### Finding the biaxial strain in its plane that gives Sn4TeSe3 (single layer) a target effective hole mass

The question here is at which biaxial strain in its plane the effective hole mass of Sn4TeSe3 (single layer) reaches 0.27 mₑ, within 0.01 mₑ, and we answer it with HSE06 calculations in VASP 6.6.1. Because runs can only be done at 0, +0.75, +1.5 and +2.25 %, the question has to be settled at one of these settings.

The first run, at +1.5 %, gives 0.23 mₑ. This is too low, and a single run does not tell us which way to go, so a second run is made at +2.25 %. It gives 0.27 mₑ. The result is within the tolerance, which completes the search after two runs.